In this example we had 16 crystals of three elements and wanted to find one with a minimum direct gap of 1.100 eV, within 0.100 eV. We calculated the minimum direct gap with PBEsol in GPAW 26.7.0, one candidate at a time. We did not relax the structures in this step. They had already been relaxed with r2SCAN.

For every candidate, the mean atomic mass was known in advance. It is given in the table below.

<table>
<tr><th>candidate</th><th>mean atomic mass (u)</th></tr>
<tr><td>Hf3TiO8 (P-43m)</td><td>59.3</td></tr>
<tr><td>Si2GeC5 (Cm)</td><td>23.6</td></tr>
<tr><td>Mg3Te2Se (C222)</td><td>67.8</td></tr>
<tr><td>TiRhAs (half-Heusler)</td><td>75.2</td></tr>
<tr><td>Sc2AlN3 (C2/m)</td><td>26.5</td></tr>
<tr><td>Pb4Se3S (Pmmm)</td><td>137.2</td></tr>
<tr><td>Al2InSb3 (Imm2)</td><td>89.0</td></tr>
<tr><td>Al3InP4 (Pm)</td><td>40.0</td></tr>
<tr><td>CsSbI4 (Cmmm)</td><td>127.0</td></tr>
<tr><td>CaTi2O5 (Cmcm)</td><td>27.0</td></tr>
<tr><td>NaCO2 (P2_1/c)</td><td>16.7</td></tr>
<tr><td>Pb3Se2S (Immm)</td><td>135.3</td></tr>
<tr><td>BeCd2Se3 (Cc)</td><td>78.5</td></tr>
<tr><td>In6WO12 (R-3)</td><td>56.0</td></tr>
<tr><td>TiSiO4 (Cmmm)</td><td>23.3</td></tr>
<tr><td>TiWO5 (Pm)</td><td>44.5</td></tr>
</table>

We used a trend seen in earlier results for crystals of three elements: those with a higher mean atomic mass mostly had a smaller minimum direct gap. This guided which candidate we picked.

1. The first candidate was CaTi2O5, and its minimum direct gap came out as 2.902 eV.
2. The result was above the target. We therefore picked Al2InSb3, with a higher mean atomic mass of 89.0 u, and got 0.742 eV.
3. The last two results defined a straight line, which met the target at a mean atomic mass of about 78.7 u. We chose BeCd2Se3 (78.5 u) as the closest match and obtained 1.172 eV.

Its result fell within the tolerance of the target, and we ended the search after three runs.